We are looking for a crystal among 13 cadmium vacancies whose defect formation energy is 3.76 eV, to within 0.20 eV. Each candidate is calculated with PBE in VASP 6.6.1, one after the other. Below are the values of outward shift of the neighbours for all candidates, as obtained in earlier calculations.

```json
[
  {"candidate": "NaCd3", "crystal structure": "Fm-3m", "defect": "Cd vacancy (next to 8 Cd), cell of 31 atoms", "mean outward shift of neighbours (Å)": -0.18},
  {"candidate": "Cd3Te2Se", "crystal structure": "P3m1", "defect": "Cd vacancy (next to 4 Te), cell of 23 atoms", "mean outward shift of neighbours (Å)": -0.25},
  {"candidate": "AlInCdO4", "crystal structure": "R3m", "defect": "Cd vacancy, cell of 27 atoms", "mean outward shift of neighbours (Å)": 0.04},
  {"candidate": "Li2Cd4AgAu", "crystal structure": "R3m", "defect": "Cd vacancy (next to 1 Ag, 1 Au and 6 Li), cell of 31 atoms", "mean outward shift of neighbours (Å)": -0.19},
  {"candidate": "Cd4Hg2TeS5", "crystal structure": "Cm", "defect": "Cd vacancy (site 1 of 4), cell of 23 atoms", "mean outward shift of neighbours (Å)": -0.05},
  {"candidate": "ZnCdHgTe3", "crystal structure": "Imm2", "defect": "Cd vacancy, cell of 29 atoms", "mean outward shift of neighbours (Å)": -0.25},
  {"candidate": "Li2CdGeO4", "crystal structure": "C222_1", "defect": "Cd vacancy, cell of 31 atoms", "mean outward shift of neighbours (Å)": 0.21},
  {"candidate": "CdZnS2", "crystal structure": "P3m1", "defect": "Cd vacancy (site 4 of 4), cell of 47 atoms", "mean outward shift of neighbours (Å)": -0.16},
  {"candidate": "ZnCdGe2O6", "crystal structure": "R3", "defect": "Cd vacancy, cell of 39 atoms", "mean outward shift of neighbours (Å)": -0.01},
  {"candidate": "MgZnCd2Se4", "crystal structure": "I-4", "defect": "Cd vacancy (site 2 of 2), cell of 31 atoms", "mean outward shift of neighbours (Å)": -0.03},
  {"candidate": "Cd6TeSe2S3", "crystal structure": "P3m1", "defect": "Cd vacancy (site 1 of 6), cell of 35 atoms", "mean outward shift of neighbours (Å)": -0.02},
  {"candidate": "Cd2SeSO8", "crystal structure": "Pm", "defect": "Cd vacancy (site 2 of 2), cell of 23 atoms", "mean outward shift of neighbours (Å)": 0.08},
  {"candidate": "ZrHfCd2O6", "crystal structure": "R3", "defect": "Cd vacancy (site 1 of 2), cell of 29 atoms", "mean outward shift of neighbours (Å)": 0.18}
]
```

We let earlier results guide the search. For cadmium vacancies, those with a larger outward shift of the neighbours have mostly shown a higher defect formation energy.

The search begins with the Cd vacancy in Li2Cd4AgAu, with a defect formation energy of 0.67 eV. The target lies higher, so we went to a crystal with a larger outward shift of the neighbours: the Cd vacancy in ZrHfCd2O6, at 0.18 Å, which gives 4.37 eV. A linear estimate from the two most recent results gives an outward shift of the neighbours of about 0.12 Å. The nearest remaining crystal is the Cd vacancy in Cd2SeSO8, with 0.08 Å, and it gives 5.68 eV. For the Cd vacancy in Cd2SeSO8 the value went the wrong way, which shows that the outward shift of the neighbours alone does not decide the outcome. Since the value is too high, we picked the Cd vacancy in CdZnS2, which has a smaller outward shift of the neighbours of -0.16 Å. The result is 3.70 eV. This is within the tolerance, so this crystal is the one sought.